## Si3Ge (R3m): adjusting biaxial strain in the (0001) plane to reach a given density

We looked for the biaxial strain in the (0001) plane that brings the density of Si3Ge (R3m) to 3.217 g/cm³ (tolerance 0.010 g/cm³), calculating with r2SCAN in the unnamed plane-wave code. The settings open to us are limited to -2, -1, 0, +1 and +2 %.

A first calculation at +1 % yields 3.092 g/cm³. The current value is too low. As stretching a crystal usually lowers its density, -1 % is the sensible next step, and it gives 3.194 g/cm³. Since the last step did not go far enough, we went on to -2 %. It gives 3.246 g/cm³. Neither -2 % nor -1 % gets within the tolerance of the target, although 3.217 g/cm³ lies between their results and the two settings are neighbours. The nearer is -1 %, giving 3.194 g/cm³. Interpolating linearly gives about -1.4 %.